We want to find the strain along [11-20] under uniaxial stress at which Li4InAgSn2 (R-3m) has a transverse strain of 0.28 %, give or take 0.05 %. The runs use PBE in VASP 6.6.1. The settings available for a run are -1.5, -0.75, +0.75 and +1.5 %, and nothing in between.

We start at -1.5 % and get 0.60 %. The current result is too high. It is known that a crystal that is stretched in one direction usually shrinks across it, so the search continues with -0.75 %. This gives 0.27 %. This meets the target within the tolerance. The search took two runs in total.